Setting the density of Zr3TiO8 (P-43m) by varying the share of Zr replaced by Hf

The question is which share of Zr replaced by Hf gives Zr3TiO8 (P-43m) a density of 6.8 g/cm³, with a tolerance of 0.2 g/cm³. PBE calculations in Quantum ESPRESSO 7.5 settle it. Only the settings 0, 33.3, 66.7 and 100 % are available for calculation, and no values in between can be run.

A first run at 66.7 % yields 7.8 g/cm³. The value is too high. One run gives no direction, so the next run is at 100 %, giving 9.0 g/cm³.

A straight line through the last two runs reaches the target at about 39 %. The nearest available setting, 33.3 %, gives 6.7 g/cm³. That result is within the tolerance, and the search stops after three runs.